Which of 10 crystals that contain carbon has a Young's modulus of 187 GPa, within 8 GPa? The Young's modulus is calculated for one candidate at a time, with MACE-MPA-0 in MACE.

Known volumes per atom from earlier calculations, listed by candidate:

```
candidate,volume per atom (Å³)
Sc2Hf3C4O (R3m),12.54
TiVCN (P3m1),9.22
Si5PbC6 (P3m1),11.79
TaSi5C6 (Pm),11.23
HfTa2CN2 (P-3m1),11.21
Si7GeSnC7 (R3m),12.33
HfCrC2 (R-3m),10.17
Ta3AlC4 (Cmmm),10.93
YMn2Ge2C (P4/mmm),14.24
Nb5CN4 (P-6m2),11.08
```

The search relies on earlier results for crystals that contain carbon. In these, the Young's modulus is mostly lower where the volume per atom is larger. The search starts with Sc2Hf3C4O, which gives 336 GPa. Too high. So the next pick has a larger volume per atom. YMn2Ge2C, with 14.24 Å³, gives 187 GPa. This is the crystal the search was for. The search ends.